Which of the films that contain cobalt has the surface energy we want

Here the search runs over 10 films that contain cobalt: the aim is a surface energy of 2.2 J/m², within 0.1 J/m², and each candidate is calculated on its own with r2SCAN in VASP.

The mean nearest-neighbour distance of every candidate is known from earlier calculations and is listed here.

\begin{tabular}{lrrr}
\hline
candidate & crystal structure & film & mean nearest-neighbour distance (Å) \\
\hline
TiCoBi(110) & half-Heusler & 10.5 Å & 2.47 \\
CoSi2(111) & fluorite & 9.2 Å & 2.29 \\
CoWP(001) & Pnma & 10.0 Å & 2.24 \\
CoNi2Si6(100) & I4/mmm & 7.6 Å & 2.30 \\
CoNiGe2(010) & Pmn2\_1 & 15.9 Å & 2.33 \\
TiCoSi4(010) & Amm2 & 6.9 Å & 2.34 \\
TiAl2CoNi2(010) & Amm2 & 4.0 Å & 2.27 \\
CoNiSiGe(110) & Pmm2 & 6.7 Å & 2.32 \\
CoPtSi2(010) & Pmc2\_1 & 5.9 Å & 2.26 \\
CoNiSi2(010) & Pmn2\_1 & 5.2 Å & 2.25 \\
\hline
\end{tabular}

Looking at earlier results for films that contain cobalt, a larger mean nearest-neighbour distance generally comes with a lower surface energy. This trend, limited to films that contain cobalt, shapes the search.

The first candidate is TiCoSi4(010), with a surface energy of 1.3 J/m². Since the value is below the target, a crystal with a smaller mean nearest-neighbour distance comes next. CoWP(001), whose mean nearest-neighbour distance is 2.24 Å, yields 2.5 J/m². A linear estimate from the two latest results places the target at about 2.27 Å in mean nearest-neighbour distance. TiAl2CoNi2(010), at 2.27 Å, is the closest remaining candidate, giving 1.8 J/m². A straight line through the last two results puts the target at a mean nearest-neighbour distance of about 2.25 Å. The nearest of the remaining candidates is CoNiSi2(010), at 2.25 Å, and it gives 2.8 J/m². Joining the last two results with a straight line gives a mean nearest-neighbour distance of about 2.26 Å for the target, and among the remaining crystals CoPtSi2(010) (2.26 Å) lies nearest. Its result is 2.2 J/m². This is the crystal being sought, so the search ends here.